Calculations with PBEsol in the unnamed plane-wave code determine at which biaxial strain in the (001) plane the product of resistivity and mean free path of Ti2N (rutile) comes to 12.872 ×10⁻¹⁶ Ω m² within 0.050 ×10⁻¹⁶ Ω m². The available settings are limited to 0, +1.2, +2.4 and +3.6 %.

At 0 %, the first calculation yields 12.540 ×10⁻¹⁶ Ω m².

Because the first run already sits at the end of the available range and its result is too low, the search continues on the one remaining side with +2.4 %, which yields 13.122 ×10⁻¹⁶ Ω m².

The last two runs define a straight line that meets the target at about +1.4 %. We therefore calculate at +1.2 %, the nearest option, which gives 12.882 ×10⁻¹⁶ Ω m².

The result meets the target of 12.872 ×10⁻¹⁶ Ω m² within the tolerance, so the search stops after three runs.